To find which of 12 bismuth-doped crystals reaches a substitution energy of 1.16 eV within 0.20 eV, candidates are calculated in turn with MACE-MPA-0 in MACE.

Earlier calculations provide the distance to the site's neighbours for every candidate. These values are collected in the following table.

```json
[
  {"candidate": "ZrCo2Si2", "crystal structure": "I4/mmm", "defect": "Bi-doped, cell of 25 atoms", "mean distance to neighbours (Å)": 3.01},
  {"candidate": "CdHg3Te2Se2", "crystal structure": "Cmm2", "defect": "Bi-doped, cell of 32 atoms", "mean distance to neighbours (Å)": 2.86},
  {"candidate": "Mg3Zn5O8", "crystal structure": "Imm2", "defect": "Bi-doped, cell of 32 atoms", "mean distance to neighbours (Å)": 2.28},
  {"candidate": "SiGe6C", "crystal structure": "P3m1", "defect": "Bi-doped, cell of 32 atoms", "mean distance to neighbours (Å)": 2.63},
  {"candidate": "Ca3TeC", "crystal structure": "Pm-3m", "defect": "Bi-doped, cell of 35 atoms", "mean distance to neighbours (Å)": 3.53},
  {"candidate": "Cd4Se3S", "crystal structure": "P3m1", "defect": "Bi-doped, cell of 32 atoms", "mean distance to neighbours (Å)": 2.82},
  {"candidate": "Si6GeC5", "crystal structure": "Cm", "defect": "Bi-doped, cell of 48 atoms", "mean distance to neighbours (Å)": 2.51},
  {"candidate": "Sr2ZnN2", "crystal structure": "I4/mmm", "defect": "Bi-doped, cell of 25 atoms", "mean distance to neighbours (Å)": 2.80},
  {"candidate": "ZnTe", "crystal structure": "wurtzite", "defect": "Bi-doped, cell of 36 atoms", "mean distance to neighbours (Å)": 3.04},
  {"candidate": "ZnAlGaS4", "crystal structure": "I-4", "defect": "Bi-doped, cell of 35 atoms", "mean distance to neighbours (Å)": 2.73},
  {"candidate": "SbS2", "crystal structure": "–", "defect": "Bi-doped, sheet, cell of 30 atoms", "mean distance to neighbours (Å)": 2.94},
  {"candidate": "Hf2SiSnO8", "crystal structure": "I-4m2", "defect": "Bi-doped, cell of 24 atoms", "mean distance to neighbours (Å)": 2.20}
]
```

In earlier results for bismuth-doped crystals, candidates with a larger distance to the site's neighbours have mostly had a lower substitution energy. This is used here to narrow the choice.

1. Starting with Bi-doped Cd4Se3S, we obtain 2.02 eV.
2. As the result exceeds the target, we turn to a crystal with a larger distance to the site's neighbours, namely Bi-doped SbS2 (2.94 Å), which yields 0.92 eV.
3. A straight line through the last two results puts the target at a distance to the site's neighbours of about 2.91 Å. Of the candidates left, Bi-doped CdHg3Te2Se2 (2.86 Å) comes nearest, and it gave 1.06 eV.

The result falls within the tolerance, so this crystal is the one sought, found after three runs.